Search over biaxial strain in the (001) plane for a chosen mean nearest-neighbour distance of Si4Ge5Sn (I-4m2)

Using PBE in CP2K, I searched for the biaxial strain in the (001) plane at which Si4Ge5Sn (I-4m2) has a mean nearest-neighbour distance of 2.4454 Å, to within 0.0020 Å. The available runs cover -1.5, 0, +1.5 and +3 % and nothing in between.

The run at 0 % comes out at 2.4621 Å. At this point the value was too high, and it is known that stretching a crystal usually moves its atoms apart. Following that, I tried -1.5 %, which gave 2.4457 Å. This lies close enough to the target of 2.4454 Å, and I stopped after two runs.